Selecting from crystals that contain oxygen by band gap

Which of 11 crystals that contain oxygen has a band gap of 1.9 eV, within 0.1 eV? We calculate the band gap candidate by candidate with WC in SIESTA 5.4.2. Before these calculations, we relax the crystal structures with LDA.

For each candidate we already know the mean atomic mass, given below:

| candidate | structure | mean atomic mass (u) |
|---|---|---|
| Hf3SnO8 | P-4m2 | 65.18 |
| Hf2TiMoO8 | Pmm2 | 52.40 |
| BaCaZr2O6 | P4/mmm | 45.59 |
| LaH3O3 | P6_3/m | 27.13 |
| Ga3InO6 | R3 | 42.00 |
| YH3O3 | P6_3/m | 19.99 |
| YTaO4 | P-4m2 | 55.64 |
| ScInCu2O4 | P-3m1 | 43.86 |
| ScAlO3 | R-3 | 23.99 |
| Li2SiGeO5 | Cc | 21.62 |
| BaSrZr2O6 | P4/mmm | 50.34 |

Among crystals that contain oxygen, a higher mean atomic mass has mostly gone together with a smaller band gap in earlier results, and the search makes use of this.

The first candidate is YH3O3, and its band gap comes out as 4.0 eV. The result lies above the target. We move to a higher mean atomic mass and choose ScInCu2O4 (43.86 u), which yields 0.8 eV. This is too low, so we take a crystal with a lower mean atomic mass next: LaH3O3, whose mean atomic mass is 27.13 u. It gives 3.9 eV. A straight line through the two latest results points to a mean atomic mass near 37.92 u. Of the candidates left, Ga3InO6 (42.00 u) fits best. It gives 2.3 eV. The search ends here without a match. The results so far and the search rule place the wanted mean atomic mass between 42.00 u and 43.86 u, but none of the untried candidates falls in that range. The closest value comes from Ga3InO6, at 2.3 eV.